The aim is the pressure that brings the lattice parameter a of Pb2SeS (R-3m) to 4.2224 Å within 0.0020 Å. The calculations use PBEsol in VASP 6.6.1. Calculations are available only at 0, 0.5, 1 and 2 GPa.

Starting at 0 GPa, we obtain 4.2448 Å. It is known that pressure usually shortens the lattice parameters. As the result was too high, the search moved to 0.5 GPa and obtained 4.2327 Å.

The linear estimate from the last two runs places the target near 0.93 GPa. We run at 1 GPa, the closest available setting, and obtain 4.2211 Å. This meets the target: at 1 GPa, the value is 4.2211 Å.